For Ta3VO10 (Pm), I'm looking for the pressure that gives a change in volume per atom of −5.454 % ± 0.400 %, using r2SCAN in VASP. The settings we could run are 5, 10, 15 and 20 GPa. Nothing in between was computed.

First run at 5 GPa: −2.384 %.

The value from the first run is too high, and that run used the end setting of the range. So the only settings worth trying are on the opposite side. With 10 GPa the result is −4.408 %.

That moved toward the target but fell short. The next run, at 20 GPa, gives −7.937 %.

Drawing a straight line through the last two results puts the target near 13.0 GPa. I ran the nearest setting, 15 GPa, and got −6.237 %.

This search ends without a match. The target, −5.454 %, falls between the results for the neighbouring settings 10 GPa and 15 GPa, and neither is close enough. 15 GPa comes nearest, with −6.237 %. A linear estimate puts the target at roughly 12.9 GPa.